Goal: find the strain along [0001] under uniaxial stress at which the volume per atom of LiHf2InO6 (R3) reaches 11.99 Å³, within 0.01 Å³. Calculations with WC in SIESTA are used to answer this. We can run at -2, -1, 0, +1 and +2 %, with nothing in between.

The search starts at 0 %, which gives 12.14 Å³. Current result is too high, and stretching a crystal usually gives it more volume. That points to -1 %, which comes out at 12.06 Å³.

A straight line through the last two runs reaches the target near -1.9 %. The nearest available setting is -2 %, which gives 11.99 Å³. Close enough to 11.99 Å³. Done after three runs.